GeSnTe2 (Pmn2_1): biaxial strain in the (010) plane required for a given density

We look for the biaxial strain in the (010) plane at which GeSnTe2 (Pmn2_1) has a density of 5.66 g/cm³, within 0.01 g/cm³. The runs use rVV10 in the unnamed code. Admissible settings: -0.8, 0, +0.8 and +1.6 %. No intermediate values can be computed.

The search begins at 0 %, where the value is 5.79 g/cm³.

The current result is too high. It is known that stretching a crystal usually lowers its density. The search therefore moves to +1.6 %, which yields 5.66 g/cm³. This meets the target 5.66 g/cm³ within the tolerance. The search ends, having taken two runs.